Target: a minimum direct gap of 5.457 eV (within 0.100 eV) among 14 crystals of space group P1 that contain oxygen. Candidates are calculated one at a time with PBEsol using VASP 6.6.1.

The table lists the mean nearest-neighbour distance of every candidate, taken from earlier calculations.

```
candidate,mean nearest-neighbour distance (Å)
ZrNb2Si3O12,1.6925
Ta3NbO10,1.8900
BPO4,1.4611
NaLiLa2Ti4O12,1.9790
SiGeSnO6,1.7058
Nb2SbAsO8,1.9006
ZrHf2Si3O12,1.7110
Mg3ZnSi2Sn2O12,1.8360
Si3GeSeN4O,1.7710
CdSiGeSnO7,1.7619
GeO2,1.7481
ScInSiSnO7,1.8284
TiSi2GeN4O2,1.7170
Li4H4SeSO10,1.4696
```

Within crystals of space group P1 that contain oxygen, earlier data link a larger mean nearest-neighbour distance with a smaller minimum direct gap in most cases. This guides the choice, and the rule is not applied beyond crystals of space group P1 that contain oxygen.

Starting with ScInSiSnO7, the calculated minimum direct gap is 2.889 eV. The next candidate, Li4H4SeSO10, has a smaller mean nearest-neighbour distance of 1.4696 Å and gives 4.292 eV. This is too low, so a crystal with a smaller mean nearest-neighbour distance is next: BPO4, with 1.4611 Å. It gives 5.526 eV. With this result the crystal meets the target of 5.457 eV, after three runs in all.